This section finds the biaxial strain in the (001) plane at which NbV2In (Ama2) has an in-plane stress of 2.9 GPa, within 0.3 GPa. The runs use PBE in VASP. The available runs are limited to -1.5, -0.75, +0.75 and +1.5 %.

The first setting is -0.75 %. It gives -1.6 GPa. The result so far is too low. Since more stretching needs more tensile stress, the next setting is +1.5 %. It gives 2.7 GPa. That is within the tolerance, so no further run is needed.